At what biaxial strain in its plane does the mean nearest-neighbour distance of BSb (single layer) come to 2.214 Å, within 0.004 Å? Calculations with r2SCAN in GPAW 26.7.0 answer this. The runs are restricted to 0, +1.2, +2.4 and +3.6 %.

The first run, at 0 %, gives 2.140 Å. It is known that stretching a crystal usually moves its atoms apart. As the value obtained so far is too low, +1.2 % is chosen next and yields 2.165 Å.

By a straight line through the two latest runs, the target lies at about +3.6 %, so +3.6 % is next, giving 2.217 Å. This is within the tolerance of the target, and the search ends.

All runs are summarized below in the order in which they were carried out.

```
strain (%)  mean nearest-neighbour distance (Å)
0                                         2.140
1.2                                       2.165
3.6                                       2.217
```